Among 13 crystals that contain niobium, one with a formation energy of -2.1638 eV/atom (tolerance 0.1000 eV/atom) is sought. Candidates are calculated one by one using SevenNet-l3i5 in SevenNet 0.13.0.

Starting point: mean nearest-neighbour distance per candidate, from earlier calculations.

```json
[
  {"candidate": "Ta5NbN6", "structure": "P-62m", "mean nearest-neighbour distance (Å)": 2.098},
  {"candidate": "HfNbPb2O6", "structure": "P4mm", "mean nearest-neighbour distance (Å)": 2.165},
  {"candidate": "ZrNbPb2O6", "structure": "Pmm2", "mean nearest-neighbour distance (Å)": 2.152},
  {"candidate": "Hf3Nb4C3N4", "structure": "Cm", "mean nearest-neighbour distance (Å)": 2.205},
  {"candidate": "SrNbO3", "structure": "Imma", "mean nearest-neighbour distance (Å)": 2.170},
  {"candidate": "TaNbMo", "structure": "I4mm", "mean nearest-neighbour distance (Å)": 2.801},
  {"candidate": "TaNbN2", "structure": "P-3m1", "mean nearest-neighbour distance (Å)": 2.245},
  {"candidate": "BaSrNb2O6", "structure": "Fm-3m", "mean nearest-neighbour distance (Å)": 2.233},
  {"candidate": "TaNb", "structure": "CsCl type", "mean nearest-neighbour distance (Å)": 2.876},
  {"candidate": "TaNb4Mo5", "structure": "P4/mmm", "mean nearest-neighbour distance (Å)": 2.806},
  {"candidate": "NbBiN2Cl2", "structure": "Cmmm", "mean nearest-neighbour distance (Å)": 2.261},
  {"candidate": "Nb2AsC", "structure": "P6_3/mmc", "mean nearest-neighbour distance (Å)": 2.354},
  {"candidate": "TaNbAsP", "structure": "Imm2", "mean nearest-neighbour distance (Å)": 2.569}
]
```

Earlier results for crystals that contain niobium show that those with a larger mean nearest-neighbour distance mostly have a higher formation energy. This guides the choice of candidates.

1. The first candidate is Hf3Nb4C3N4. Its formation energy comes out as -1.0974 eV/atom.
2. Since the result is above target, ZrNbPb2O6 is chosen for its smaller mean nearest-neighbour distance of 2.152 Å. It gives -2.1620 eV/atom.

This is the crystal that was looked for, and the search ends.